Which of the crystals of space group R-3m that contain selenium has the formation energy we need

Goal: find, among 11 crystals of space group R-3m that contain selenium, a crystal whose formation energy is −1.667 eV/atom give or take 0.050 eV/atom. Method: PBEsol, code: CP2K, one crystal per run. Earlier calculations give the volume per atom for each candidate, as listed below.

| candidate | volume per atom (Å³) |
|---|---|
| Ge4SnSe5 | 23.24 |
| ZnHgSe2 | 20.84 |
| Zn4SnSe5 | 20.16 |
| YTlSe2 | 28.13 |
| ScTlSe2 | 25.41 |
| SnPb4Se5 | 29.20 |
| CsLuSe2 | 30.56 |
| LuTlSe2 | 27.21 |
| MnCdSe2 | 21.10 |
| AgBiSe2 | 24.44 |
| Ge5Te3Se2 | 24.78 |

A useful guide for crystals of space group R-3m that contain selenium: in earlier results, a larger volume per atom mostly came with a lower formation energy. We choose candidates with this in mind.

Our first calculation is for Ge4SnSe5: −0.318 eV/atom. That is too high, so next we take a crystal with a larger volume per atom: SnPb4Se5, whose volume per atom is 29.20 Å³. It gives −0.549 eV/atom. Too high. The next candidate is CsLuSe2, with a larger volume per atom of 30.56 Å³, and it gives −1.670 eV/atom. The result lies within the tolerance, so this crystal is the one we wanted.